Looking among 10 crystals that contain sulfur for a band gap of 1.43 eV within 0.08 eV. Band gap is calculated for one candidate at a time, with mBJ in VASP. All structures had been relaxed with rev-vdW-DF2 before these calculations. Mean atomic mass is known for all candidates and listed here:

```
candidate        mean atomic mass (u)
Cd3SO6 (P2_1/m)                 46.53
GeSnS2 (P4mm)                   63.86
Ge2TeS (R3m)                    76.23
GeSnS4 (P-3m1)                  53.26
Pb3SO6 (P2_1/m)                 74.97
GeSnS2 (Pma2)                   63.86
SnS (Cmcm)                      75.38
Pb8Se5S3 (Pm)                  134.29
Sn3SO6 (P2_1/m)                 48.42
WMo3S8 (Imm2)                   60.68
```

The choice is guided by earlier results for crystals that contain sulfur: where the mean atomic mass is higher, the band gap is mostly smaller.

1. Sn3SO6 first: 2.74 eV.
2. This is too high, so a crystal with a higher mean atomic mass is taken next: Ge2TeS, whose mean atomic mass is 76.23 u. It gives 0.79 eV.
3. The result is too low, so WMo3S8 follows, its mean atomic mass lower at 60.68 u. Result 1.13 eV.
4. The value lies below the target, and a candidate with a lower mean atomic mass is taken: GeSnS4 (53.26 u), which gives 1.39 eV.

This crystal meets the target of 1.43 eV within tolerance. Search ends.